### Matching a required maximum gap near the Fermi level within phosphorus-doped crystals

The search covers 12 phosphorus-doped crystals. Maximum gap near the Fermi level is calculated successively with PBEsol in the unnamed code until a value within 0.080 eV of 0.496 eV is found.

The change in volume per atom of each candidate is known from earlier calculations:

```
candidate  crystal structure                                                                defect  change in volume (%)
Al3GaO6                   Cm                                             P-doped, cell of 30 atoms                   4.1
MgHgTeSe                 R3m                                             P-doped, cell of 28 atoms                  -1.3
Cd5HgS6                 P3m1                                             P-doped, cell of 36 atoms                   0.0
Ba2LaNbO6               C2/m                                             P-doped, cell of 40 atoms                   3.2
KLuS2                   C2/m  P-doped, −1.5% biaxial strain in the (10-10) plane, cell of 36 atoms                   0.4
Pb2TeSe                  P-1                                             P-doped, cell of 32 atoms                  -1.2
Si7Ge                   Pmm2                                             P-doped, cell of 32 atoms                  -1.2
Mg3BN3              P6_3/mmc                                             P-doped, cell of 56 atoms                   3.5
MgTa2O6             P4_2/mnm                                             P-doped, cell of 36 atoms                   3.4
BaAl2O4               P6_322                                             P-doped, cell of 42 atoms                   5.6
K2PtC2                 P-3m1                                             P-doped, cell of 30 atoms                   3.9
TaNbO5                  P2/m                                             P-doped, cell of 28 atoms                   2.7
```

Earlier results for phosphorus-doped crystals show that those with a larger change in volume per atom mostly have a larger maximum gap near the Fermi level. This guides the choice of candidates.

For P-doped Al3GaO6, the first candidate, the calculation gives 2.320 eV.

Too high. Next candidate with a smaller change in volume per atom: P-doped MgHgTeSe (-1.3 %), result 0.371 eV.

Below target. A candidate with a larger change in volume per atom is taken: P-doped Pb2TeSe, change in volume per atom = -1.2 %, giving 0.340 eV.

P-doped Pb2TeSe does not follow the rule of thumb: its result lies further from the target. Change in volume per atom alone does not determine the outcome. Since the value is below the target, P-doped Cd5HgS6 is chosen for its larger change in volume per atom (0.0 %). Result: 0.504 eV.

This crystal is the one that was looked for.